We search 10 indium-doped crystals that contain germanium for a change in volume per atom of 1.6 %, with a tolerance of 0.1 %. Candidates are calculated one by one using LDA in VASP.

Previous calculations provide the distance to the site's neighbours of each candidate. The table lists them.

| candidate | crystal structure | defect | mean distance to neighbours (Å) |
|---|---|---|---|
| SiGe2Sn | P-4m2 | In-doped, cell of 32 atoms | 2.56 |
| MgGeN2 | Pna2_1 | In-doped, cell of 32 atoms | 2.18 |
| Mg2SiGeO6 | R3 | In-doped, cell of 40 atoms | 2.09 |
| Ti4AlGeC2 | P-6m2 | In-doped, cell of 32 atoms | 2.91 |
| SiGe3 | P-6m2 | In-doped, cell of 32 atoms | 2.53 |
| Ge3TeSeS | P3m1 | In-doped, cell of 24 atoms | 2.83 |
| SiGeO4 | Cmmm | In-doped, cell of 24 atoms | 2.04 |
| Ge3Sn3N8 | Pm | In-doped, cell of 28 atoms | 2.06 |
| SiGe | I-4m2 | In-doped, cell of 30 atoms | 2.54 |
| SiGeSn2O8 | C2/m | In-doped, cell of 36 atoms | 2.10 |

For indium-doped crystals that contain germanium, earlier results link a larger distance to the site's neighbours to a smaller change in volume per atom in most cases. The choice of candidates follows this rule.

First we calculate In-doped Ge3TeSeS: the change in volume per atom is 0.6 %. The value is too low. In-doped SiGe2Sn, with a smaller distance to the site's neighbours of 2.56 Å, comes next and gives −0.3 %. Against expectation, In-doped SiGe2Sn moved the result away from the target. The distance to the site's neighbours alone does not decide, and the search continues. Since the value is below the target, the next choice is In-doped MgGeN2, whose distance to the site's neighbours is smaller at 2.18 Å. The result is 2.7 %. We need a lower value and therefore a larger distance to the site's neighbours. The next candidate, In-doped SiGe3 (2.53 Å), yields 1.7 %. With this result the target of 1.6 % is met, and the search among the crystals is complete.